The target is a volume per atom of 13.49 Å³ for GaInN2 (P3m1), to within 0.03 Å³. The setting varied is share of Ga replaced by Al, and each run uses PET-OMat-S in UPET. The data cover the settings 0, 33.3, 66.7 and 100 % and no others.

The first run, at 33.3 %, gives 13.69 Å³.
The result exceeds the target. To find the direction, a second run follows at 100 % and yields 13.25 Å³.
A straight line through the last two runs reaches the target at about 64 %. The nearest available setting is 66.7 %, which gives 13.47 Å³.
The search is complete after three runs, since the result lies within the tolerance.